Finding the biaxial strain in the (001) plane at which SiGe5N8 (Pm) reaches a given density

Here it is shown how the biaxial strain in the (001) plane can be found at which the density of SiGe5N8 (Pm) equals 5.03 g/cm³ to within 0.02 g/cm³. Each run is a calculation with PET-OMat-S in UPET 0.3.1. For this question, the settings at which runs can be carried out are -3, -1.5, 0, +1.5 and +3 %, and no others.

A value of 4.84 g/cm³ is found in the first run, which is made at 0 %. A value that is too low has been obtained. As stretching a crystal usually lowers its density, the next run is made at -1.5 %. This run yields 4.93 g/cm³. From the last two runs, a straight line gives about -3.2 % for the target. The closest available setting, -3 %, is chosen, and 5.03 g/cm³ is found. The required accuracy has been reached, and the search is finished with three runs.

All runs described above are listed in the table below, in the order in which they were made.

```
strain (%),density (g/cm³)
0,4.84
-1.5,4.93
-3,5.03
```